At which biaxial strain in the (001) plane does the mean nearest-neighbour distance of Mo4TeSe7 (Pm) reach 2.5729 Å, within 0.0010 Å? We answer this with SevenNet-0+D3(BJ) calculations in SevenNet 0.13.0. Runs are only possible at the following settings: 0, +1.5, +3 and +4.5 %.

At 0 %, the starting point, the result is 2.5458 Å. So far the value is too low. Since stretching a crystal usually moves its atoms apart, the next run moves to the side that this points to, with +3 %, and gives 2.5637 Å. A linear estimate through the two most recent results points to about +4.5 %. At +4.5 %, the nearest setting available, we get 2.5734 Å. Since this lies within the tolerance, no further runs are needed.